## Adjusting biaxial strain in the (001) plane to reach a set in-plane stress for PdSe (P4_2/m)

PBE calculations in CP2K 2026.2 are used to find at which biaxial strain in the (001) plane the in-plane stress of PdSe (P4_2/m) equals -3.9 GPa, within 0.4 GPa. The accessible settings are limited to -3, -1.5, +1.5 and +3 %, and no intermediate values can be run.

Starting at -1.5 %, the result is -1.9 GPa. Because more stretching needs more tensile stress, a value that is too high indicates which side to search next. The choice is -3 %, giving -4.0 GPa. That result lies within the tolerance, so the search stops here after two runs.